## Finding the biaxial strain in the (0001) plane that gives CrFe3O6 (R3) the right density

At what biaxial strain in the (0001) plane does CrFe3O6 (R3) arrive at a density of 5.03 g/cm³, give or take 0.01 g/cm³? The search below answers this with PET-OMat-S calculations in UPET. Because runs can only be performed at -2, -1, 0, +1 and +2 %, the question comes down to choosing among these settings.

At -2 %, the opening run comes out at 5.09 g/cm³. It is known that stretching a crystal usually lowers its density. Since the value found so far is too high, the search shifts accordingly to 0 %, where the result is 4.98 g/cm³.

Fitting a straight line to the last two points puts the target near -0.9 %. At -1 %, the nearest setting available, the result is 5.03 g/cm³. This is within the tolerance of the target value, so no further runs are needed.